I looked for the biaxial strain in the (001) plane at which the in-plane stress of TeSe5 (C2) comes to 0.37 GPa, within 0.08 GPa, using PBE+D3(BJ) in GPAW 26.7.0. The setup allows runs at -2.4, -1.2, +1.2 and +2.4 % and at no other settings.

I started at -2.4 %, which gives -0.92 GPa. The value so far is too low. Since more stretching needs more tensile stress, the next run was +1.2 %, which gave 0.37 GPa. That is close enough to 0.37 GPa, so no further runs are needed.